At which pressure does the lattice parameter c of Hf2Ge (I4/mcm) come to 5.16 Å, within 0.01 Å? Calculations with PBEsol in the unnamed code are used to answer this. The available settings are limited to 0, 3, 6 and 9 GPa.

The search begins at 0 GPa, which gives 5.26 Å.

The next run uses 3 GPa and gives 5.23 Å. It was chosen because the value so far is too high and pressure usually shortens the lattice parameters.

From a straight line through the two latest points, the target lies at about 10.0 GPa. At 9 GPa, the nearest setting, the result is 5.16 Å.

This run is within the tolerance. No further settings are tried.